Search among crystals of four elements for a given density

Of 11 crystals of four elements, one with a density of 13.2 g/cm³, within 0.2 g/cm³, is sought. Each candidate is calculated in turn with PBE in the unnamed plane-wave code.

The mean atomic mass of each candidate is already known:

```
candidate,structure,mean atomic mass (u)
TaCo3Rh3W,P-4m2,106.3
MgGeSn2O6,R3,43.0
KGdIr2Se6,P4/mmm,105.5
MgSiSnO5,Amm2,31.4
NaSc2HgTe4,P4/mmm,103.0
LaScTa2S8,Cm,66.9
Ag5SnPbO6,P312,73.9
TaSi2SnC2,P3m1,63.3
NiPd2Pt5Si8,Pm,92.0
Ca4TaPS8,C2/m,44.9
Ba3LiRu2O9,P6_3/mmc,51.0
```

Among crystals of four elements, a higher mean atomic mass has mostly gone with a higher density in earlier results. The choice of candidate follows this trend.

Starting with LaScTa2S8, the density comes out as 4.5 g/cm³. Below the target, so the choice moves to a higher mean atomic mass. TaCo3Rh3W (106.3 u) gives 13.3 g/cm³. The target is 13.2 g/cm³, and this crystal meets it. Total: two runs.